Which biaxial strain in the (001) plane gives HfTi2CrN4 (P2/m) the density we want?

At which biaxial strain in the (001) plane does the density of HfTi2CrN4 (P2/m) reach 8.28 g/cm³, within 0.01 g/cm³? We answer this with LDA calculations in VASP. Keep in mind that runs exist for -0.8, 0, +0.8 and +1.6 % only.

The first run, at +0.8 %, gives 8.36 g/cm³. So far the value is too high. Since stretching a crystal usually lowers its density, the next run uses +1.6 %, which gives 8.28 g/cm³. We are within the tolerance now, so the search stops here after two runs.